Screening crystals that contain phosphorus for a target volume per atom

The aim is to find, among 10 crystals that contain phosphorus, a crystal whose volume per atom is within 0.300 Å³ of 21.691 Å³. Each candidate is calculated in turn with HSE06 in VASP.

The mean atomic mass of each candidate is already known:

| candidate | mean atomic mass (u) |
|---|---|
| MgPbP2 (I-42d) | 73 |
| Al3GaIn6P10 (C2) | 57 |
| AlGa2InP4 (Amm2) | 51 |
| Ga3CuP2Te2 (P-4m2) | 74 |
| Ga8Sb7P (P3m1) | 90 |
| MgAs2P2 (P2_1/c) | 47 |
| Al4InSb4P (I-4) | 74 |
| In6SbAsP4 (C222) | 84 |
| Ba2Ca2BiPS (I4mm) | 90 |
| Ca2MgPN (P4/mmm) | 30 |

Previous results for crystals that contain phosphorus link a higher mean atomic mass mostly to a larger volume per atom, and the choice is based on this.

First, Ga8Sb7P is calculated, giving 27.668 Å³. Since the result is too high, we turn to a lower mean atomic mass and take Al3GaIn6P10 (57 u). It gives 23.437 Å³. A linear estimate from the last two results places the target at a mean atomic mass of about 43 u. The closest remaining candidate is MgAs2P2, at 47 u, which gives 21.487 Å³. It is thus the crystal sought, identified after three runs.